The aim is to identify which of 11 crystals that contain niobium has a bulk modulus of 94.88 GPa within 6.00 GPa. Candidates are calculated one after another with PET-OMat-S in UPET. The volume per atom of each candidate, known from earlier calculations, is listed below.

| candidate | structure | volume per atom (Å³) |
|---|---|---|
| NbAl2Ru | I-4m2 | 15.4 |
| ScNbSi2 | Pmn2_1 | 16.6 |
| Nb3AlRhMo3 | Pmm2 | 16.4 |
| Hf2TaNbCN3 | P4mm | 11.5 |
| TaNbSbAs | Pc | 19.7 |
| Ti3NbN4 | Pm-3m | 10.0 |
| NbCr2RuC2 | P4mm | 11.3 |
| Nb2BiAsS4 | P-3m1 | 20.9 |
| Li2NbZnO4 | P-6m2 | 11.5 |
| HfNbN2 | P4/mmm | 11.3 |
| HfTiNb2Si4 | Pm | 15.7 |

In earlier results for crystals that contain niobium, the bulk modulus is mostly lower when the volume per atom is larger. The selection of candidates is based on this.

The first candidate is HfTiNb2Si4, for which a bulk modulus of 167.11 GPa is obtained. The last result exceeds the target. A candidate with a larger volume per atom is therefore calculated: TaNbSbAs (19.7 Å³), which yields 146.14 GPa. A larger volume per atom is sought in the next candidate because the last result lies above the target. This leads to Nb2BiAsS4, with 20.9 Å³, which gives 91.28 GPa. With this result inside the tolerance, the crystal is identified as the one sought, after three runs.